## Identification of a crystal with a prescribed band gap among crystals with the antifluorite structure

Among 9 crystals with the antifluorite structure, the one with a band gap of 6.61 eV, within 0.06 eV, is sought. The band gap is calculated for one candidate at a time with HSE06@PBE in GPAW. Prior to these calculations, all structures had been relaxed with PBE.

The candidates are listed below together with their mean atomic masses, which are known in advance.

| candidate | mean atomic mass (u) |
|---|---|
| K2S | 36.75 |
| Rb2S | 67.67 |
| Na2S | 26.01 |
| Li2S | 15.31 |
| Na2O | 20.66 |
| Na2Te | 57.86 |
| K2Se | 52.39 |
| Li2O | 9.96 |
| K2Te | 68.60 |

Candidates were chosen with reference to earlier results for crystals with the antifluorite structure, which show that a higher mean atomic mass mostly goes with a smaller band gap.

The search is started with K2Te, which gives 2.81 eV. As the value falls short of the target, a candidate with a lower mean atomic mass is chosen, namely Li2O (9.96 u), which yields 6.61 eV. This crystal is thus the one sought, and no further candidates were calculated. In total, two runs were made.